Selecting a crystal by surface energy among films that contain barium

Of 13 films that contain barium, one with a surface energy of 0.30 J/m², within 0.02 J/m², is sought. Each candidate is calculated in turn with SevenNet-l3i5 in SevenNet 0.13.0.

For each candidate, the mean nearest-neighbour distance is already available from earlier calculations:

```
candidate         crystal structure    film  mean nearest-neighbour distance (Å)
BaCd2BiSb(11-20)               P3m1   7.4 Å                                 3.05
BaMgC2O6(11-20)                R-3m  10.1 Å                                 1.51
BaFe2P2(101)                 I4/mmm  10.8 Å                                 2.40
BaSrO2(110)                  P4/mmm   5.4 Å                                 2.48
Ba2S3(110)                   I4_1md   6.2 Å                                 2.68
BaCeO2F2(11-20)                 R3m   4.1 Å                                 2.26
Ba2AlAs(010)                   Amm2   7.6 Å                                 3.06
Ba2Si3Ge(010)                  Imm2   4.7 Å                                 2.68
Ba2PbO4(001)                 I4/mmm  13.3 Å                                 2.35
Ba3In2O6(101)                I4/mmm  12.4 Å                                 2.28
K2Ba3Sr3(11-20)                 R3m   7.1 Å                                 4.21
Ba2HfO4(001)                 I4/mmm  20.3 Å                                 2.28
BaSrCuO3(010)                  Imm2   6.0 Å                                 2.16
```

Trend for films that contain barium from earlier results: larger mean nearest-neighbour distance, mostly lower surface energy. The candidates are chosen accordingly.

For Ba2HfO4(001), the first candidate, the surface energy is 0.46 J/m².

Too high, so a crystal with a larger mean nearest-neighbour distance is next: Ba2Si3Ge(010), with mean nearest-neighbour distance 2.68 Å. It gives 0.43 J/m².

The result exceeds the target. Next: BaCd2BiSb(11-20), whose mean nearest-neighbour distance is larger (3.05 Å). Result: 0.30 J/m².

This meets the target of 0.30 J/m², so the search ends with this crystal.